At which strain along [110] under uniaxial stress does the phonon-limited electron mobility at 300 K across the stress of ZnSe (zinc blende) come to 698 cm²/(V s), within a tolerance of 2 cm²/(V s)? Calculations with r2SCAN, carried out in VASP, are used to answer this. Mobilities combine HSE06 bands (VASP) with GGA electron–phonon couplings (Quantum ESPRESSO). Runs were possible at 0, +1.5, +3 and +4.5 % only, and the discussion below is confined to these settings.

As a starting point, the calculation at 0 % gives 741 cm²/(V s). With the initial run placed at the end of the range and its result lying above the target, every remaining candidate setting lies on a single side. Of these, +3 % is taken next, and it gives 712 cm²/(V s). A linear estimate based on the last two runs places the target near +4.4 %. The closest setting that can be used is +4.5 %, and there the result is 699 cm²/(V s). The deviation from the target is within the tolerance. The search is accordingly complete after three runs.